### Finding a target Debye temperature among crystals that contain germanium

The question is which of 11 crystals that contain germanium has a Debye temperature of 445.97 K, within 9.00 K. The Debye temperature is calculated for one candidate at a time with PBEsol in the unnamed code. The mean nearest-neighbour distance of each candidate, known from earlier calculations, is listed in the table below.

```
candidate,structure,mean nearest-neighbour distance (Å)
Ge5SnN8,R-3m,1.94
AlFe6Ge2,P-62m,2.43
ZrGeN2,P4/mmm,2.27
TaWSi2Ge2,Amm2,2.67
ZrNiGe,P6_3mc,2.49
Ca2Ge,antifluorite,3.08
Ge8Te4SeS3,R-3m,2.78
SiGe,R-3m,2.37
Fe6SiGeB,P-6,2.24
Mg2GeSnN4,Pc,1.97
Ag2GeTe3,Cmc2_1,2.64
```

Among crystals that contain germanium, a larger mean nearest-neighbour distance has mostly been found together with a lower Debye temperature in earlier results. The choice of the next candidate was guided by this.

First, Fe6SiGeB is tried, giving 533.72 K.

With the result above the target, AlFe6Ge2 is calculated next, as its mean nearest-neighbour distance of 2.43 Å is larger. This yields 342.35 K.

The linear estimate from the last two results is a mean nearest-neighbour distance of about 2.33 Å. The remaining candidate nearest to that is SiGe, at 2.37 Å, and it gave 448.95 K.

With this, the sought crystal is found, and no further candidates were calculated.